Crystals of space group R3m screened by minimum direct gap

One candidate at a time, PBE calculations in CP2K give the minimum direct gap of 9 crystals of space group R3m until one reaches 0.29 eV, within 0.07 eV.

Below, the volume per atom of each candidate, taken from earlier calculations.

<table>
<tr><th>candidate</th><th>volume per atom (Å³)</th></tr>
<tr><td>ZrAlAg2BO6</td><td>13.47</td></tr>
<tr><td>MgHgS2</td><td>25.35</td></tr>
<tr><td>ZnSnTeSe</td><td>29.38</td></tr>
<tr><td>B2SbAs</td><td>16.34</td></tr>
<tr><td>AlBAsN</td><td>12.66</td></tr>
<tr><td>LiGaS2</td><td>18.40</td></tr>
<tr><td>KNbSe3</td><td>28.52</td></tr>
<tr><td>SrZrHfSnO6</td><td>14.63</td></tr>
<tr><td>YZnGaO4</td><td>12.82</td></tr>
</table>

The choice rests on earlier results for crystals of space group R3m. There, the minimum direct gap is mostly smaller where the volume per atom is larger. The first candidate is KNbSe3. Its minimum direct gap comes out as 0.60 eV. Above target, so ZnSnTeSe is chosen for its larger volume per atom of 29.38 Å³. It yields 0.28 eV. The search ends here, after two runs. This crystal is the one sought.